Which biaxial strain in the (0001) plane gives InNi2Ag3 (P-6m2) the wanted density

Finding the biaxial strain in the (0001) plane at which the density of InNi2Ag3 (P-6m2) is 9.136 g/cm³, within 0.010 g/cm³, took several SevenNet-l3i5 calculations in SevenNet 0.13.0, which I describe below. Runs are possible only at -1, 0, +1 and +2 %, so that is the set of settings to choose from.

The first run, at 0 %, gave 9.311 g/cm³.

The value so far was too high, and since stretching a crystal usually lowers its density, the next setting had to lie on the side that corrects this. I chose +2 %, which gave 9.137 g/cm³. Since this lies within the tolerance, the search was complete after two runs.